### Search among crystals that contain hafnium for a specified band gap

Among 11 crystals that contain hafnium, the one with a band gap of 6.84 eV, within 0.20 eV, was sought. The band gap was calculated for one candidate at a time at the HSE06 level with VASP. Prior to these calculations, all structures were relaxed at the PBEsol level. The table below summarizes the mean atomic mass of the candidates, which was known prior to the search.

```
candidate	structure	mean atomic mass (u)
HfSi3O8	C2	33
KHf2BiO6	Amm2	70
ZrHfS4	P2_1/m	66
ZrHfTiSiO8	I-4	39
Zr3HfO8	Amm2	48
HfO2	fluorite	70
CaHf2PbO6	Amm2	70
Hf2Te2H3F	Fmmm	79
Hf3TeSe4S	Cm	112
Y2HfGeO7	Cm	49
HfPdPb	half-Heusler	164
```

For crystals that contain hafnium, earlier results indicate that the band gap is mostly smaller when the mean atomic mass is higher. This relation was applied in selecting the candidates. For ZrHfTiSiO8, the first candidate, the band gap was calculated as 4.87 eV. A crystal with a lower mean atomic mass was required, since the result was too low. For HfSi3O8, with 33 u, the calculation yielded 6.85 eV. Since this result lies within the tolerance, the search was concluded with this crystal.